This section identifies which of 11 films that contain aluminium has an ionisation energy of 5.568 eV, within 0.030 eV. We calculated candidates one by one with PBE in the unnamed code. Earlier calculations provide the mean nearest-neighbour distance for all candidates. The table lists them.

```
candidate	crystal structure	film	mean nearest-neighbour distance (Å)
AlP(110)	–	8 Å, P at the surface	2.35
Al2AsP(11-20)	R3m	6.0 Å	2.39
Al5P3N2(11-20)	R3m	5.4 Å	2.10
Al6As5P(010)	Cm	18.1 Å	2.43
AlGaIn2P4(11-20)	P3m1	6.1 Å	2.42
Al5As2P3(11-20)	R3m	5.9 Å	2.39
AlN(10-10)	wurtzite	5.4 Å	1.80
AlIn2SbP2(100)	Imm2	10.5 Å	2.52
Al3InSb2P2(010)	Cm	6.3 Å	2.47
AlGa2In2Sb5(11-20)	R3m	4.5 Å	2.70
Al2Ga2InAs2P3(010)	Cm	4.0 Å	2.36
```

We guided the choice by a trend seen in earlier results for films that contain aluminium. Those with a larger mean nearest-neighbour distance mostly show a lower ionisation energy.

We began with Al6As5P(010), which gives 5.367 eV.

The result falls short of the target. AlP(110), with its smaller mean nearest-neighbour distance of 2.35 Å, gives 5.783 eV.

The value is too high. The next candidate, AlGaIn2P4(11-20), has a larger mean nearest-neighbour distance of 2.42 Å and gives 5.583 eV.

The result lies within the tolerance. This crystal is the one sought for a target of 5.568 eV, found after three runs.